The task is to find, among 12 crystals of space group Cmmm that contain tellurium, a crystal with a formation energy of −0.7674 eV/atom, to within 0.0700 eV/atom. Each candidate is calculated separately with r2SCAN in VASP 6.6.1. Below, the candidates are listed with their known mean atomic mass.

| candidate | mean atomic mass (u) |
|---|---|
| Hg6Te5Se | 160.04 |
| Bi4TeSeO4 | 110.65 |
| Sc4TeSeO4 | 45.04 |
| Na2YTe2F | 68.18 |
| Li3SbTe4 | 81.62 |
| Mg3ZnTe4 | 81.09 |
| Ge4TeSe3 | 81.88 |
| ZrSnTe4 | 120.06 |
| ZnHg3Te4 | 147.19 |
| Zn6Te5Se | 92.44 |
| Hg4TeSe3 | 145.86 |
| Cd6Te5Se | 115.95 |

Among crystals of space group Cmmm that contain tellurium, a higher mean atomic mass has mostly gone with a higher formation energy in earlier results. The search uses this to choose candidates.

For Zn6Te5Se, the first candidate, the calculation gives −0.2635 eV/atom. The result exceeds the target. We pick a crystal with a lower mean atomic mass, Na2YTe2F at 68.18 u, and obtain −1.9170 eV/atom. Drawing a straight line through the last two results gives a mean atomic mass of about 85.05 u for the target. Next, then, is Ge4TeSe3 (81.88 u), with −0.0896 eV/atom. A straight line through the last two results puts the target at a mean atomic mass of about 76.80 u. Of those left, Mg3ZnTe4 comes nearest (81.09 u), and it gives −0.7747 eV/atom. The search ends with this crystal, which meets the target after four runs.